### A crystal with a chosen minimum direct gap, picked from crystals that contain oxygen

Target: a minimum direct gap of 2.230 eV, within 0.100 eV. Candidates: 8 crystals that contain oxygen. Each is calculated in turn with LDA in Quantum ESPRESSO 7.5. Geometries were not relaxed here. They were taken from a relaxation with PBE+D3(BJ).

The mean atomic mass of each candidate is already known:

```
candidate        mean atomic mass (u)
NaBH8O7 (P-1)                     9.1
MgZrO3 (P4mm)                    32.7
CaH2O2 (P-3m1)                   14.8
CaMg2HgO4 (R3m)                  44.2
WMoO4 (Cm)                       57.3
CdPb3O4 (P4mm)                   99.8
MgSnO2 (P4mm)                    43.8
MgTiO3 (P4mm)                    24.0
```

For crystals that contain oxygen, earlier results indicate that the minimum direct gap is mostly smaller where the mean atomic mass is higher. The search uses this to decide which candidate to try.

Starting with MgTiO3 gives a minimum direct gap of 3.122 eV. Too high. Next is a crystal with a higher mean atomic mass, WMoO4 at 57.3 u. Result: 1.330 eV. Linear estimate: a mean atomic mass of about 40.6 u. Nearest remaining candidate: MgSnO2, with 43.8 u. Result: 1.877 eV. A linear estimate from the last two results gives a mean atomic mass of about 35.1 u. The nearest candidate left is MgZrO3 (32.7 u). Result: 2.759 eV. Status: no match. Expected mean atomic mass range: 32.7 u to 43.8 u, from the results so far and the search rule. Untried candidates in this range: none. Closest result: MgSnO2, with 1.877 eV.